Which of 10 crystals that contain arsenic has a band gap of 0.70 eV, within 0.08 eV? We calculate the band gap for one candidate at a time with PBE0 in the unnamed plane-wave code.

As a guide, here is the known mean atomic mass of every candidate.

| candidate | structure | mean atomic mass (u) |
|---|---|---|
| Ga3BAs4 | Amm2 | 65.0 |
| AlAs | wurtzite | 51.0 |
| GaAl3As4 | Amm2 | 56.3 |
| CdSnAs2 | I-42d | 95.2 |
| Ga3BAs4 | Pmm2 | 65.0 |
| TlAsS2 | P2_1/c | 85.9 |
| InAs | wurtzite | 94.9 |
| GaAlAs2 | R3m | 61.6 |
| CdGeAs2 | I-42d | 83.7 |
| InAs | zinc blende | 94.9 |

Among crystals that contain arsenic, those with a higher mean atomic mass mostly have a smaller band gap, according to earlier results. The search follows this.

1. The first calculation, for CdGeAs2, gives a band gap of 0.99 eV.
2. The value is too high. Next comes InAs (wurtzite), whose mean atomic mass is higher, at 94.9 u. It gives 0.92 eV.
3. This lies above the target. We move to a higher mean atomic mass and pick CdSnAs2 (95.2 u). It gives 0.73 eV.

So this crystal is the one. The search took three runs.